## Value of strain along [11-20] under uniaxial stress giving a required transverse strain for HgS (P6_3mc)

The transverse strain of HgS (P6_3mc) is to reach 0.7 %, within 0.1 %, by choice of the strain along [11-20] under uniaxial stress. Runs use Stillinger-Weber in LAMMPS. No settings other than -2, -1, +1 and +2 % are available for runs.

The first run, at +1 %, gives -0.3 %.
So far the result is too low, and because a crystal that is stretched in one direction usually shrinks across it, the search moves to -2 %: 0.7 %.
That is close enough to the target, so the search stops here.